# Adjusting pressure to reach a target maximum zone-centre phonon frequency without LO shift in CsO (Immm)

For CsO (Immm), the pressure is sought at which the maximum zone-centre phonon frequency without LO shift equals 812.6 cm⁻¹ to within 3.0 cm⁻¹. The maximum zone-centre phonon frequency without LO shift is calculated with PBE using GPAW 26.7.0. No settings other than 0, 1, 2 and 4 GPa could be computed in this series.

The initial run at 1 GPa returned 796.5 cm⁻¹. The value falls short of the target, and one run alone does not indicate the direction. A second run at 0 GPa gave 787.3 cm⁻¹. The last two results, joined by a straight line, indicate roughly 2.7 GPa. At 2 GPa, the closest setting, the result was 804.6 cm⁻¹. The change was in the right direction but insufficient, so the setting was moved further, to 4 GPa. It gave 818.6 cm⁻¹. The target of 812.6 cm⁻¹ is bracketed by the results for 2 GPa and 4 GPa, which are neighbours among the available settings. Both miss the tolerance, so no setting is accepted. The result for 4 GPa is the closest, at 818.6 cm⁻¹. By linear interpolation the target would be reached at about 3.1 GPa.